Which biaxial strain in the (110) plane gives the wanted minimum direct gap for GaN (zinc blende)

At which biaxial strain in the (110) plane does the minimum direct gap of GaN (zinc blende) equal 1.70 eV, within 0.02 eV? Calculations with PBEsol in the unnamed code settle it. The search is limited to -1.2, 0, +1.2 and +2.4 %. Runs cannot be made at any other setting.

A first calculation at -1.2 % gives 1.75 eV. No setting lies past the one used first. That first value was too high. The search can therefore move in one direction only. It moves to 0 %, which gives 1.70 eV. This is within the tolerance. The search ends.